### Searching crystals of four elements for a wanted formation energy

I looked for a formation energy of -1.579 eV/atom, within 0.070 eV/atom, among 14 crystals of four elements. Each candidate was calculated in turn, using r2SCAN in the unnamed code. Below is what earlier calculations give for the mean nearest-neighbour distance of each candidate.

| candidate | structure | mean nearest-neighbour distance (Å) |
|---|---|---|
| IrRuWMo | Pmmm | 2.744 |
| MgZn2CdO4 | Amm2 | 1.986 |
| La2YAl3O9 | P-3m1 | 2.026 |
| Ti2SnPb3O9 | Cmmm | 2.096 |
| K2ZnCdBi2 | P-6m2 | 3.130 |
| LiGa2CuTe4 | I-42m | 2.606 |
| ZnCu2GeSe4 | I-4 | 2.406 |
| RbCuAgBr4 | P4_2/mmc | 2.625 |
| La4C4S3O | Cm | 2.166 |
| Co2NiRuSi8 | Pmmm | 2.315 |
| Zr3HfNb2N6 | P3m1 | 2.247 |
| TiAg2MoO6 | P4/mmm | 2.044 |
| Al5As2P2N | R3m | 2.249 |
| Zr2SbAs3S12 | Pm | 2.236 |

For crystals of four elements, earlier results show a clear trend. A larger mean nearest-neighbour distance usually means a higher formation energy. So I picked candidates with that in mind.

Ti2SnPb3O9 came first, with a result of -2.197 eV/atom.

That is too low, so I picked a crystal with a larger mean nearest-neighbour distance: Co2NiRuSi8, at 2.315 Å. It gave -0.382 eV/atom.

The last two results, on a straight line, call for a mean nearest-neighbour distance near 2.171 Å. Among the remaining crystals, La4C4S3O is closest with 2.166 Å. Its result was -1.533 eV/atom.

This one fits, so I stopped here.